Selection from crystals of space group I4/m by formation energy

This search looked among 10 crystals of space group I4/m for one with a formation energy of -3.0373 eV/atom, within 0.0300 eV/atom, calculating one candidate after another with MACE-MPA-0+D3(BJ) in MACE.

The candidates, with their mean atomic mass as already known:

| candidate | mean atomic mass (u) |
|---|---|
| Sr2TaGaO6 | 52.2 |
| K4IrO4 | 45.8 |
| Sr2ZrSnO6 | 48.1 |
| Sr2TiSnO6 | 43.8 |
| Sr2ZrHfO6 | 54.1 |
| Sr2GaSbO6 | 46.3 |
| Sr2TiPbO6 | 52.6 |
| ScTaPb2O6 | 73.6 |
| Mg2ZrSnO6 | 35.5 |
| Sr2HfSnO6 | 56.8 |

Among crystals of space group I4/m, earlier results had shown that the formation energy was mostly lower where the mean atomic mass was higher. The candidates were picked with this in mind.

The search began with Sr2HfSnO6, which gave -3.0928 eV/atom. The result was too low. Next came Sr2ZrHfO6, with a lower mean atomic mass of 54.1 u, which gave -3.5631 eV/atom. Against the rule of thumb, Sr2ZrHfO6 took the result further from the target. The mean atomic mass was clearly not the only factor, and the search continued. Being too low, the result pointed to a lower mean atomic mass. K4IrO4 (45.8 u) was calculated next and gave -1.4149 eV/atom. From the last two results, a linear estimate placed the target near a mean atomic mass of 52.1 u. The candidate closest to this, Sr2TaGaO6 with 52.2 u, gave -3.0206 eV/atom. This crystal met the target within the tolerance, so the search ended here.